On the choice of share of Cd replaced by Mg for a specified band gap in CdO (zinc blende)

The question is at which share of Cd replaced by Mg the band gap of CdO (zinc blende) reaches 0.44 eV, within 0.20 eV. It is answered by calculations with PBEsol in SIESTA. At settings other than 0, 25, 50, 75 and 100 %, no runs could be done.

The calculation at 0 % serves as a starting point and gives 0.00 eV. The value from the first run is too low, and that run used the extreme setting. Accordingly, the search continues on the one remaining side with 25 %, which gives 0.43 eV. With this value the tolerance is met, and the search is complete.